I wanted to find out which of 12 crystals of space group C2 had a transverse speed of sound of 1.1 km/s, within 0.1 km/s. The candidates were calculated one at a time with SevenNet-l3i5 in SevenNet.

From earlier calculations, the volume per atom of every candidate was already known. These values are listed below.

```
candidate   volume per atom (Å³)
Si5Ge6Sn                    22.9
Si4Se7S                     27.0
Sc2TaNbO8                   11.4
ZrHfN2                      12.0
VSn3Se2S6                   24.3
MgZnHg2Se4                  28.0
Ga2In3As5                   27.2
LaYTa2O8                    13.4
ScInSi2O7                   12.1
YAlSi2O7                    11.3
TaNbCN                      11.4
Sn4Se7S                     34.0
```

Earlier results for crystals of space group C2 showed that those with a larger volume per atom mostly had a lower transverse speed of sound, and this was used to guide the choice of candidates.

The search began with Sc2TaNbO8. Its transverse speed of sound came out as 2.9 km/s. Because the result was too high, the search turned to a larger volume per atom. Si4Se7S, with a volume per atom of 27.0 Å³, gave 1.9 km/s. Since the result was above the target, I moved to a larger volume per atom and took Sn4Se7S (34.0 Å³). This gave 1.1 km/s. This met the target: Sn4Se7S gave 1.1 km/s, and three runs had been needed in total.